The aim is to identify, among 12 crystals that contain indium, a crystal with a band gap of 2.3 eV within 0.1 eV, calculating the band gap of one candidate after another with SCAN in VASP 6.6.1. Atomic positions and cells were taken from a prior relaxation with PBEsol.

What is known beforehand is the mean atomic mass of each candidate, as given below.

| candidate | structure | mean atomic mass (u) |
|---|---|---|
| InTlSe2 | I4/mcm | 119.3 |
| Ga3InN4 | Pm | 47.5 |
| ZnAlInO4 | R3m | 38.7 |
| AlGaIn2O4 | P-3m1 | 48.8 |
| AlIn2AsP2 | P3m1 | 65.6 |
| In5P3N2 | Imm2 | 69.5 |
| LaIn2SbO6 | P-3m1 | 58.6 |
| MgZnIn4O8 | F-43m | 48.4 |
| AlIn2Cu3O6 | C2/m | 45.3 |
| Ga5InAs6 | P3m1 | 76.1 |
| InAlSb2 | P-4m2 | 96.3 |
| AlInSbP | Pmm2 | 73.6 |

The choice is guided by earlier results for crystals that contain indium, in which the band gap mostly falls as the mean atomic mass rises.

The search opens with AlInSbP, for which the result is 0.5 eV. That is too low, so a crystal with a lower mean atomic mass is chosen next: ZnAlInO4, whose mean atomic mass is 38.7 u. It gives 2.3 eV. The result lies within the allowed deviation from the target, and this crystal ends the search.